### Crystals that contain gallium selected by their band gap

One by one, 9 crystals that contain gallium are calculated with revPBE in ABINIT 10.8.3, with the goal of finding a band gap of 2.38 eV within 0.10 eV. The structures used here had previously been relaxed with PBEsol. The table below lists the mean atomic mass of each candidate, which is already known.

| candidate | mean atomic mass (u) |
|---|---|
| AlGaInN3 (P3m1) | 42.26 |
| Ga4Sb3As (P-43m) | 89.89 |
| Sc2Al3Ga3N8 (Pm) | 30.76 |
| GaInN2 (Cm) | 53.14 |
| Sc3GaInN5 (I4mm) | 38.94 |
| GaP (zinc blende) | 50.35 |
| Al2GaN3 (P3m1) | 27.62 |
| Y2Al3Ga3N8 (Pm) | 36.25 |
| Ga3In3Sb2P4 (P3m1) | 76.75 |

Earlier results give a useful pointer here: among crystals that contain gallium, those with a higher mean atomic mass tend, in most cases, to have a smaller band gap.

For Sc2Al3Ga3N8, the first candidate, the calculated band gap is 2.98 eV. As the value is too high, the next candidate should have a higher mean atomic mass. For AlGaInN3, with 42.26 u, the calculation gives 0.69 eV. Fitting a straight line to the last two results places the target at a mean atomic mass of about 33.77 u. Among those left, Y2Al3Ga3N8 with 36.25 u comes closest, and the calculation returns 2.32 eV. With 2.32 eV, Y2Al3Ga3N8 meets the target of 2.38 eV, and the search ends after three runs.